For AgBiO2 (R-3m), we search for the biaxial strain in the (0001) plane at which the volume per atom equals 19.27 Å³ within 0.02 Å³. All runs use PBE in the unnamed code. Only 0, +0.5, +1 and +1.5 % are available as settings for the runs.

We start at 0 % and obtain 18.95 Å³. The current result is too low. We use the fact that stretching a crystal usually gives it more volume and choose +1 % as the next setting. This run gives 19.18 Å³.

A linear estimate puts the target at about +1.39 %. The closest available setting is +1.5 %, which yields 19.28 Å³. We accept this result, since it falls within the tolerance around the target 19.27 Å³. The search ends after three runs.